This example shows how to search 9 crystals that contain oxygen for a band gap of 6.46 eV, to within 0.30 eV, by calculating the band gap of one candidate at a time with HSE03 in VASP. Note for beginners: the structures were not relaxed with the same method. That step was done beforehand with PBEsol.

We can make use of the mean atomic mass, which is known for every candidate and given in this table.

| candidate | structure | mean atomic mass (u) |
|---|---|---|
| InCuSn2O6 | Pmm2 | 51.18 |
| SnO2 | P1 | 50.24 |
| BeWO4 | F-43m | 42.81 |
| YScSi2O7 | C2 | 27.46 |
| ScGa3O6 | R3 | 35.01 |
| YScSi2O7 | C2/m | 27.46 |
| VWO5 | Amm2 | 44.97 |
| TiGeO4 | Pnc2 | 30.75 |
| TiO2 | P6_3/mmc | 26.62 |

We can use earlier results for crystals that contain oxygen here: those with a higher mean atomic mass mostly have a smaller band gap, so this guides the choice.

The search starts with BeWO4, for which we obtain 5.78 eV. That falls short of the target, so we choose a candidate with a lower mean atomic mass, namely ScGa3O6 at 35.01 u. The calculation gives 4.75 eV. The result for ScGa3O6 has moved away from the target, against the rule of thumb, so mean atomic mass is not all that counts. We carry on with the search. Since the value is too low, we look for a lower mean atomic mass. YScSi2O7 (C2/m) has 27.46 u, and its result is 6.37 eV. That is close enough to the target of 6.46 eV, so the search ends with this crystal.